Question: what strain along [1-100] under uniaxial stress gives Zn3AlInO6 (R3m) a volume per atom of 11.82 Å³, within 0.01 Å³? The runs below use PET-OMat-S as implemented in UPET 0.3.1. Runs are available at -3.6, -2.4, -1.2 and 0 % and at no other settings.

I start at 0 % and obtain 11.93 Å³.

Result so far: too high. It is known that stretching a crystal usually gives it more volume, which points to -2.4 %. That run gives 11.82 Å³. That is within the tolerance, so the search ends here.